To find a crystal among 10 crystals that contain tellurium with a shear modulus of 15.09 GPa to within 0.60 GPa, sequential SevenNet-l3i5 calculations were carried out in SevenNet.

Earlier calculations had provided the volume per atom for every candidate, as summarised in the following table.

```
candidate     structure  volume per atom (Å³)
ZnCu2GeTeSe3         P1                 23.83
MnZnTeO            P3m1                 21.07
LaTaTe2O2          R-3m                 20.79
GaHgSbTe            R3m                 33.18
Cr5Te3S5             Cm                 19.69
La2TeSO2           C2/m                 21.60
LiIn3P2Te2        P-4m2                 29.99
Mg3CdNi2Te6          Pm                 30.00
ZnCu2GeTe4         Aem2                 28.25
CrNiTe2            Imm2                 20.16
```

For crystals that contain tellurium, earlier results indicated that the shear modulus was mostly lower when the volume per atom was larger. The choice of candidates followed this trend.

First, 25.81 GPa was obtained for Cr5Te3S5. To lower the result, we selected ZnCu2GeTe4, whose volume per atom of 28.25 Å³ was larger, and obtained 15.38 GPa. The search among crystals ended here, as this candidate matched the target within the tolerance.